**Adjusting the pressure to set the density of WSi2 (I4/mmm)**

In this section, the pressure was sought at which the density of WSi2 (I4/mmm) reached 10.002 g/cm³ to within 0.020 g/cm³. The runs were made with PBEsol in GPAW. No settings other than 0, 2.5, 5 and 10 GPa could be used for the runs.

The value obtained in the first run, at 0 GPa, was 9.905 g/cm³. Because pressure raises the density, and the value up to this point was too low, 5 GPa was taken as the next setting. It yielded 10.112 g/cm³. The last two runs, joined by a straight line, pointed to about 2.3 GPa. The next run was therefore made at 2.5 GPa, the nearest setting available, and gave 10.011 g/cm³. It fell within the tolerance, so the search stopped at this point.